Screening crystals that contain magnesium by band gap

Task: among 13 crystals that contain magnesium, find one with a band gap of 1.7 eV, within 0.2 eV. I compute one candidate at a time, using GLLB-SC in GPAW. The structures were relaxed beforehand with r2SCAN. The mean atomic mass of each candidate is already known:

| candidate | structure | mean atomic mass (u) |
|---|---|---|
| MgZn3O4 | Cc | 35.56 |
| MgGa2O4 | Imma | 32.54 |
| Mg3HgSe2S2 | Cm | 61.95 |
| Mg6Se5S | Cm | 47.73 |
| BaMgI2F2 | Cm | 75.57 |
| MgCdSe2 | P-6m2 | 73.66 |
| Mg2SeS | P3m1 | 39.91 |
| MgZn2CdTe2Se2 | Cmm2 | 85.08 |
| MgZn3O4 | Amm2 | 35.56 |
| MgCdHgSe3 | P3m1 | 95.70 |
| MgSe | wurtzite | 51.64 |
| Mg4Te3Se | P-43m | 69.87 |
| MgCdSe2 | R-3m | 73.66 |

Earlier results for crystals that contain magnesium show that those with a higher mean atomic mass mostly have a smaller band gap. I use this to choose candidates. The first calculation, for MgSe, gives 5.0 eV. That is above the target. Next is MgCdHgSe3, with a higher mean atomic mass of 95.70 u. Result: 1.0 eV. The last two results, joined by a straight line, point to a mean atomic mass of about 87.99 u. I pick MgZn2CdTe2Se2, at 85.08 u, and get 1.8 eV. That matches 1.7 eV, so the search ends here.